To identify the biaxial strain in the (0001) plane giving a density of 9.657 g/cm³ (tolerance 0.004 g/cm³) for InHg (R-3m), we performed PBE calculations in Quantum ESPRESSO 7.5 at several settings. Runs are available at 0, +1, +2 and +3 % and at no other settings.

At 0 %, the calculated value is 9.664 g/cm³. Because stretching a crystal usually lowers its density, a result that is too high points towards +2 %. The calculation at that setting gives 9.572 g/cm³. Since the target is bracketed by the runs at 0 % and +2 %, the next calculation was made at +1 %, within this interval, and yields 9.655 g/cm³. As this falls within the tolerance, the search stops, having taken three runs in total. Interpolated between the calculated settings, the exact value 9.657 g/cm³ lies at approximately +0.78 %.